### Search over biaxial strain in the (110) plane for the target mean nearest-neighbour distance of SrRu2PbO6 (I-42m)

This search looks for the biaxial strain in the (110) plane at which the mean nearest-neighbour distance of SrRu2PbO6 (I-42m) comes to 2.0915 Å, within 0.0005 Å, using PBEsol in Quantum ESPRESSO 7.5. We can run calculations only at -1, -0.5, 0, +0.5 and +1 %.

The search begins at 0 %, with a result of 2.0900 Å.
The current result is too low, and stretching a crystal usually moves its atoms apart. The next run therefore uses +0.5 % and yields 2.0912 Å.
This lies within the tolerance of the target, so the search ends here.